### A target density among crystals of four elements

Search among 14 crystals of four elements for a density of 3.85 g/cm³, within 0.20 g/cm³. Each candidate is calculated separately with LDA+U, using SIESTA 5.4.2. The candidates, with their known mean atomic mass:

| candidate | mean atomic mass (u) |
|---|---|
| Sr2TiSnO6 (I4/m) | 43.78 |
| Ba2HfTiO6 (Fm-3m) | 59.70 |
| ZrHfTi2O8 (Pm) | 41.12 |
| Ta3SbN4O4 (Cm) | 65.39 |
| TiSnPb2O6 (P4mm) | 67.70 |
| CaHf2PbO6 (Pmm2) | 70.03 |
| BaTiPbO4 (I4mm) | 65.20 |
| Ta3VN4O4 (Cm) | 59.48 |
| BaSrTi2O6 (P4/mmm) | 41.67 |
| Ba2TiSnO6 (Fm-3m) | 53.72 |
| Ba2ZrTiO6 (Fm-3m) | 50.97 |
| ZrMn2SnO6 (R3) | 41.58 |
| CaMgC2O6 (R-3) | 18.44 |
| ZrTiPb2O6 (Pmm2) | 64.95 |

Among crystals of four elements, a higher mean atomic mass has mostly gone with a higher density in earlier results. The search uses this as a guide.

CaHf2PbO6 is calculated first and gives 8.66 g/cm³. The value is above the target. The next candidate, ZrHfTi2O8, has a lower mean atomic mass of 41.12 u and yields 3.71 g/cm³. The result is within the tolerance, so this is the crystal that was looked for.